Screening crystals that contain bismuth for a target band gap

The aim is to find, among 11 crystals that contain bismuth, one with a band gap of 1.62 eV, within 0.07 eV. We calculate the band gap for one candidate at a time with r2SCAN in VASP. The formation energy of every candidate is already known from earlier calculations:

```
candidate             formation energy (eV/atom)
KSn2BiO6 (Fm-3m)                         −1.5828
Rb3Bi (P6_3/mmc)                         −0.3849
Ba3Sr3GaBiO2 (P-4m2)                     −1.5579
Li2GaBiO4 (P-3m1)                        −1.5408
LaMnBiO (P4/nmm)                         −1.9247
TiPbBi2O6 (Pmm2)                         −1.7833
Sr7CaIn2Bi2 (Fmm2)                       −0.6311
CuAuBiSb (P3m1)                           0.0214
AlBiO3 (I4/mcm)                          −2.2799
SrAl2Bi2 (P6_3/mmc)                      −0.3744
Al2In2BiAs3 (Pm)                         −0.3465
```

Earlier results for crystals that contain bismuth show that those with a higher formation energy mostly have a smaller band gap. This helps decide which candidate to try next.

Starting with TiPbBi2O6, we get 1.79 eV. That is too high, so next comes a crystal with a higher formation energy: KSn2BiO6, at −1.5828 eV/atom. It gives 1.64 eV. That fits, so the search stops with this crystal.